At which pressure does the Fermi velocity of AuSn (NiAs type) reach 11.621 ×10⁵ m/s, within 0.005 ×10⁵ m/s? This section answers the question with PW91 calculations in FLEUR MaX-R8.1. All calculations start from structures relaxed beforehand with PBEsol. Calculations are available only at 0, 2, 4 and 6 GPa.

A first calculation at 2 GPa yields 11.579 ×10⁵ m/s. A value below the target after one run leaves the direction open, so the next run is placed at 6 GPa. The result is 11.637 ×10⁵ m/s. A linear estimate from the last two runs places the target near 4.9 GPa. The closest setting that can be used is 4 GPa, and it yields 11.622 ×10⁵ m/s. The result is close enough to 11.621 ×10⁵ m/s to lie within the tolerance, so the search stops here.